Goal: the share of Mo replaced by Ir where RuMo3Si8 (Cmmm)'s formation energy comes to −0.422 eV/atom, within 0.030 eV/atom. Calculations are done with PBEsol in VASP 6.6.1. The available settings are 0, 33.3, 66.7 and 100 %, and no others.

Start at 100 %. The result is −0.499 eV/atom.

The first run sat at an end of the range. Its value was too low. So only the settings on one side are left. We try 66.7 % next and get −0.330 eV/atom.

The results for 66.7 % and 100 % bracket −0.422 eV/atom. Both miss the tolerance. We report 100 % as the closest, with −0.499 eV/atom. A straight line through the two results gives about 85 % for the target.